Longitudinal speed of sound across crystals that contain indium: locating a match

The search covers 11 crystals that contain indium. Goal: a longitudinal speed of sound of 6.588 km/s, within 0.100 km/s. Each candidate is run separately with PET-OMAD-S in UPET.

Candidates with their known mean atomic mass:

| candidate | mean atomic mass (u) |
|---|---|
| GaIn2Sb2P (I-4m2) | 96 |
| ZnIn4P4S (R3m) | 68 |
| In2SbAs (Pmm2) | 107 |
| InAg (P6/mmm) | 111 |
| GaIn3As2N2 (P-4m2) | 74 |
| Sc2Al3In3N8 (Cmm2) | 39 |
| GaIn2SbAs2 (I-4m2) | 95 |
| Ga3InN4 (Cm) | 48 |
| Al2In2Sb3As (Fmm2) | 90 |
| Ga2In3Sb4As (R3m) | 105 |
| InBiS3 (R3c) | 84 |

For crystals that contain indium, a higher mean atomic mass has mostly come with a lower longitudinal speed of sound in earlier results, and the choice uses this.

A first run on ZnIn4P4S returns a longitudinal speed of sound of 4.753 km/s. To bring the value up, the next candidate has a lower mean atomic mass: Sc2Al3In3N8 (39 u). It returns 6.878 km/s. Joining the last two results by a straight line points to a mean atomic mass of roughly 43 u. Ga3InN4 lies nearest with 48 u and yields 6.549 km/s. Done in three runs: this crystal is the one that was looked for.